## Tuning the volume per atom of TaNbSe3 (P2_1/m) through the strain along [010] under uniaxial stress

Calculations with PBE in VASP 6.6.1 are used to find the strain along [010] under uniaxial stress at which TaNbSe3 (P2_1/m) has a volume per atom of 20.836 Å³, to within 0.030 Å³. The choice is limited to -3, -1.5, 0, +1.5 and +3 %, because runs were possible only at these settings.

We start at 0 %, which gives 20.581 Å³. Up to this point the value was too low. It is known that stretching a crystal usually gives it more volume, so the search moved to +1.5 % and obtained 20.737 Å³. From a straight line through the last two runs, the target should be reached near +2.5 %. The run at +3 %, the nearest available setting, gives 20.897 Å³. The target of 20.836 Å³ lies between the results for +1.5 % and +3 %, which are neighbours among the available settings. Neither result is within the tolerance, so the search found no matching setting. The nearest is +3 % at 20.897 Å³, and linear interpolation puts the target at about +2.4 %.